Picking out one of the crystals that contain sulfur by its density

The aim is to find, among 11 crystals that contain sulfur, a crystal whose density is 6.3 g/cm³ to within 0.1 g/cm³. Each candidate is calculated in turn with PET-OMat-S using UPET. The table below gives the mean atomic mass of each candidate, which is already available.

| candidate | structure | mean atomic mass (u) |
|---|---|---|
| VCu3S4 | P-43m | 46 |
| CdCu2SiS4 | I-42m | 49 |
| Al2CuAsS2 | I-4m2 | 43 |
| NaSmS2 | P4/mmm | 59 |
| BiS2 | C2/m | 91 |
| ZnPbS2 | P4/mmm | 84 |
| CoPd3Te2S2 | P3m1 | 87 |
| RuGeS | Pmn2_1 | 69 |
| ZnBiS | Pnma | 102 |
| Mn2SeS | C2/m | 55 |
| Co2CS | Pmn2_1 | 40 |

Since earlier results for crystals that contain sulfur show that a higher mean atomic mass mostly comes with a higher density, that relation is used to decide which candidate to try.

The search begins with CdCu2SiS4, for which the density is 4.2 g/cm³. That is too low, so the next candidate should have a mean atomic mass that is higher: ZnPbS2, with 84 u. It gives 6.2 g/cm³. That matches the target of 6.3 g/cm³, and the search ends after two runs.